This search targets a mean nearest-neighbour distance of 2.5003 Å (within 0.0007 Å) for AlIn3AsP3 (P3m1), varying the strain along [0001] under uniaxial stress. All runs use r2SCAN in GPAW 26.7.0. Runs can be performed at -0.75, 0, +0.75 and +1.5 %, but not at any intermediate setting.

Starting at 0 %, we obtain 2.4962 Å. So far the value is too low. We know that stretching a crystal usually moves its atoms apart, so the search continues with +1.5 % and obtains 2.5054 Å. Drawing a straight line through the latest two points puts the target near +0.67 %. At +0.75 %, the closest setting, the result is 2.5007 Å. This lies within the tolerance, which completes the search.